One candidate at a time, PET-OMAD-S calculations in UPET 0.3.1 give the longitudinal speed of sound of 15 crystals that contain tellurium until one reaches 3.6 km/s, within 0.1 km/s.

Below, the volume per atom of each candidate, taken from earlier calculations.

| candidate | structure | volume per atom (Å³) |
|---|---|---|
| NaSbTe2 | R-3m | 31.11 |
| BeHg3Te4 | P-43m | 30.94 |
| Mg4TeS3 | Pm-3m | 19.70 |
| MgCd2Te3 | P3m1 | 33.95 |
| Zn3Cd3TeS5 | P3m1 | 23.34 |
| HgPbTeS | P4/mmm | 26.94 |
| Zn5TeSe4 | Imm2 | 23.43 |
| Zn4Cd6Te3SeS6 | P1 | 25.11 |
| SnTe | rock salt | 30.97 |
| GeSnTeS | R3m | 25.15 |
| MgCd7Te5Se3 | Cm | 31.63 |
| Cd6Te3Se2S | Pm | 30.38 |
| HgZnTe2 | P-4m2 | 31.16 |
| Cd5HgTe6 | P31m | 34.32 |
| Ge6Sn2TeSe7 | Pm | 23.68 |

Earlier results for crystals that contain tellurium show that a larger volume per atom mostly goes with a lower longitudinal speed of sound. This guides the choice. To begin, HgZnTe2 was calculated. It gives 3.1 km/s. Below target, so Cd6Te3Se2S is chosen for its smaller volume per atom of 30.38 Å³. It yields 3.4 km/s. To bring the value up, the next candidate has a smaller volume per atom: HgPbTeS (26.94 Å³). It returns 3.0 km/s. Against the tendency, HgPbTeS landed further from the target. Clearly volume per atom alone does not decide. To bring the value up, the next candidate has a smaller volume per atom: Zn5TeSe4 (23.43 Å³). It returns 4.2 km/s. Joining the last two results by a straight line points to a volume per atom of roughly 25.19 Å³. GeSnTeS lies nearest with 25.15 Å³ and yields 3.5 km/s. The search ends here, after five runs. This crystal is the one sought.